# Screening of crystals that contain lead by Young's modulus

A crystal with a Young's modulus of 129.28 GPa (tolerance 6.00 GPa) is sought among 11 crystals that contain lead. Each candidate is calculated in turn, using MACE-MPA-0 in MACE.

The volume per atom of each candidate, taken from earlier calculations, is listed below.

```
candidate           volume per atom (Å³)
GePb9 (R3m)                         40.3
Ge5Sn2Pb3 (C2)                      30.7
Pb2SeS (R-3m)                       28.7
Ba2TiPbO6 (Fm-3m)                   14.6
RhPb (R-3m)                         20.2
TiPbSO2 (P4/mmm)                    15.7
Nb4ZnPbC2 (P-6m2)                   15.8
CaHf2Pb2 (P4/nmm)                   28.4
Si3Ge2PbC6 (P31m)                   12.6
BaSrPb2O6 (P4/mmm)                  16.1
Zr2SnPb3O9 (Cm)                     15.0
```

Among crystals that contain lead, earlier results indicate that a larger volume per atom mostly goes with a lower Young's modulus. The choice of candidates was guided by this.

For TiPbSO2, taken first, the Young's modulus is found to be 152.62 GPa. Above target, hence a candidate with a larger volume per atom: RhPb (volume per atom 20.2 Å³) gives 56.21 GPa. From a straight line through the latest two points, a volume per atom of about 16.8 Å³ is expected. BaSrPb2O6 (16.1 Å³) is calculated next: 134.96 GPa. This matches the target within the tolerance, and the search ends with this crystal.